For CrSeS (P3m1), the biaxial strain in the (0001) plane is varied until the maximum atomic spin moment comes within 0.008 μB of 2.234 μB. All runs use LDA in SIESTA 5.4.2. Before these calculations, each structure had been relaxed with rev-vdW-DF2. Only -4.5, -3, -1.5 and 0 % can be used as settings.

The first run, at 0 %, gives 2.273 μB.

The search began at the end of the range. That first value was too high. So the remaining settings all lie on one side. Next comes −1.5 %, which gives 2.234 μB.

That is within the allowed distance from 2.234 μB. The search is complete.